The biaxial strain in the (010) plane at which NiRuSiGe (P2_1/m) attains a given volume per atom

Calculations with PET-OMat-S in UPET 0.3.1 serve to find the biaxial strain in the (010) plane at which the volume per atom of NiRuSiGe (P2_1/m) equals 14.199 Å³ within 0.050 Å³. Runs could be performed at 0, +1.5, +3 and +4.5 % and at no other settings.

Starting at 0 %, the result is 13.722 Å³. The result is too low, and because stretching a crystal usually gives it more volume, the search moves to +1.5 %, where the value is 13.884 Å³. Drawn through the last two runs, a straight line meets the target at about +4.4 %. The next run is at +4.5 %, the nearest setting, and gives 14.332 Å³. By a linear estimate from the last two runs, the target lies at about +3.6 %. The nearest setting, +3 %, yields 14.100 Å³. Neither +3 % nor +4.5 %, adjacent among the available settings, gives a result within the tolerance, although the target of 14.199 Å³ lies between them. The better of the two is +3 %, with 14.100 Å³. A straight line through both results meets the target at roughly +3.6 %.